Among 12 crystals that contain gallium, a crystal with a formation energy of −0.584 eV/atom is sought, within a tolerance of 0.050 eV/atom. Each candidate is calculated in turn, with SevenNet-0 in SevenNet 0.13.0.

The candidates and their volume per atom, as obtained in earlier calculations, are as follows.

| candidate | volume per atom (Å³) |
|---|---|
| GaBiO3 (R32) | 13.25 |
| GaAlSb2 (R3m) | 30.21 |
| ScAlGa2O6 (P4/mmm) | 11.83 |
| Ga2SbAs (P3m1) | 26.76 |
| Al5GaP6 (P3m1) | 20.85 |
| Ga6BiPO14 (R3m) | 12.11 |
| Mn6GaBi (P-6m2) | 14.00 |
| GaB4N5 (R3m) | 6.95 |
| GaInTeS (Fmmm) | 28.20 |
| ScGa2 (P6/mmm) | 17.83 |
| Al2GaCo2 (P3m1) | 13.52 |
| AlGa7SbP7 (Cm) | 21.72 |

In earlier work on crystals that contain gallium, crystals with a larger volume per atom have mostly shown a higher formation energy. The next candidate is chosen with this in mind. The first calculation, for AlGa7SbP7, yielded −0.392 eV/atom. As the value is too high, the search moved to a smaller volume per atom, choosing ScGa2 (17.83 Å³). The calculation gave −0.573 eV/atom. The result matches the target of −0.584 eV/atom, so this is the crystal that was looked for. The search took two runs.